The question here is which of 8 films that contain titanium has a surface energy of 0.80 J/m², within 0.06 J/m², with the surface energy calculated for one candidate at a time at the PBE level in CP2K 2026.2. Previous calculations have established the mean nearest-neighbour distance for each candidate, and the table that follows gathers these results.

| candidate | crystal structure | film | mean nearest-neighbour distance (Å) |
|---|---|---|---|
| Ti2CN(110) | P4/mmm | 8.5 Å | 2.0756 |
| ZrHfTi2O8(010) | Imm2 | 10.1 Å | 1.9198 |
| Ti2N(001) | I4_1/amd | 11.0 Å | 2.0583 |
| TiMo(010) | Cmmm | 4.7 Å | 2.6382 |
| HfTiSi2(100) | Pmn2_1 | 5.5 Å | 2.4952 |
| TiAl2(010) | Cmmm | 18.1 Å | 2.7297 |
| TiV2W(110) | Heusler | 6.5 Å | 2.5987 |
| TiO2(100) | rutile | 7.0 Å | 1.8831 |

Since earlier results for films that contain titanium show that those with a larger mean nearest-neighbour distance mostly have a higher surface energy, the mean nearest-neighbour distance of each candidate offered a guide to where its surface energy would lie.

1. The first calculation, for TiMo(010), returns 2.23 J/m².
2. Too high a result leads next to TiO2(100), whose mean nearest-neighbour distance of 1.8831 Å is smaller, and the calculation gives 0.71 J/m².
3. Drawing a straight line through the two most recent results places the target at a mean nearest-neighbour distance of roughly 1.9278 Å, which leads to ZrHfTi2O8(010) (1.9198 Å) and a result of 0.81 J/m².

This crystal is therefore the one that was sought, and the search ended there.